Looking through crystals of two elements for a given density

I looked for a crystal among 13 crystals of two elements whose density is 2.31 g/cm³, allowing 0.30 g/cm³ either way, using PBEsol+D3(BJ) in the unnamed plane-wave code on one candidate at a time.

Each candidate is listed with its mean atomic mass, known beforehand.

| candidate | structure | mean atomic mass (u) |
|---|---|---|
| HfO2 | P4_2/mnm | 70 |
| WS2 | R3m | 83 |
| SiO2 | I4_122 | 20 |
| In3Se | Cu3Au type | 106 |
| MnS | zinc blende | 43 |
| Al2O3 | P-3m1 | 20 |
| PbTe | rock salt | 167 |
| HfB2 | P6/mmm | 67 |
| ZrC | rock salt | 52 |
| BeTe | zinc blende | 68 |
| AlNi | CsCl type | 43 |
| InAs | zinc blende | 95 |
| BN | P6_3/mmc | 12 |

Among crystals of two elements, a higher mean atomic mass has mostly gone with a higher density in earlier results, so I let that guide which candidate to try.

1. I start with BeTe, which gives 5.35 g/cm³.
2. The result is too high. Next is SiO2, whose mean atomic mass is lower at 20 u, and it gives 2.27 g/cm³.

SiO2 meets the target with 2.27 g/cm³, after two runs.